Finding a target net spin moment per atom among crystals of three elements

The task is to find, among 14 crystals of three elements, a crystal with a net spin moment per atom of 0.852 μB, within 0.050 μB. We calculate the net spin moment per atom for one candidate after another, with PBE in Quantum ESPRESSO. Earlier calculations provide the mean nearest-neighbour distance of every candidate, which we collect here.

| candidate | structure | mean nearest-neighbour distance (Å) |
|---|---|---|
| CrCuS2 | P-3m1 | 2.45 |
| TiInO3 | R3c | 2.03 |
| LiAl3Ni12 | P4/mmm | 2.51 |
| MgCo3C | Pm-3m | 2.04 |
| NaVS2 | R3m | 2.55 |
| CaTi4O8 | R-3m | 2.03 |
| Co2CuAg | P-6m2 | 2.57 |
| Co2NiPd | P-6m2 | 2.50 |
| LiCo3C | Pm-3m | 2.01 |
| Mn6CuPt5 | Pmmm | 2.68 |
| VMnBi2 | P-3m1 | 2.86 |
| FeCoNi2 | Pmm2 | 2.48 |
| MnPtSb | half-Heusler | 2.70 |
| Co2CuGe2 | Pmma | 2.41 |

Among crystals of three elements, a larger mean nearest-neighbour distance has mostly gone together with a larger net spin moment per atom in earlier results. This helps us decide which candidate to try next. We start the search with TiInO3 and obtain 0.139 μB. This is too low, so we turn to a crystal with a larger mean nearest-neighbour distance: Co2CuGe2, whose mean nearest-neighbour distance is 2.41 Å. It gives 0.101 μB. The result for Co2CuGe2 moved away from the target, against the rule of thumb, so the mean nearest-neighbour distance is not all that counts. We continue the search. Since the value is too low, the next candidate should have a larger mean nearest-neighbour distance. We take MnPtSb, with 2.70 Å, which gives 1.349 μB. The last two results give a linear estimate. The target should lie at a mean nearest-neighbour distance of about 2.58 Å. Among those left, Co2CuAg is closest at 2.57 Å. It yields 0.874 μB. That matches the target of 0.852 μB, so this is the crystal we wanted, and the search is complete after four runs.